At what biaxial strain in the (001) plane does the in-plane stress of MgTi2O5 (Cmcm) come to 4.589 GPa, within 0.600 GPa? I answered this with rigid-ion Morse calculations in LAMMPS. Only a fixed set of settings was available for the calculations, namely -2, -1, +1 and +2 %, so the answer has to be one of these.

A first run was made at +2 %, and the result is 6.329 GPa. It is known that more stretching needs more tensile stress. As the result up to this point was too high, this pointed towards -1 %, which gave -3.627 GPa. Since the target falls between the values at -1 % and +2 %, I tried +1 %, which lies between them, and it gives 3.311 GPa. No setting gave a result within the tolerance. The target of 4.589 GPa lies between the results for +1 % and +2 %, which are neighbouring settings, but neither is close enough. The nearer of the two is +1 %, with 3.311 GPa, and a straight line between the two results reaches the target at about +1.4 %.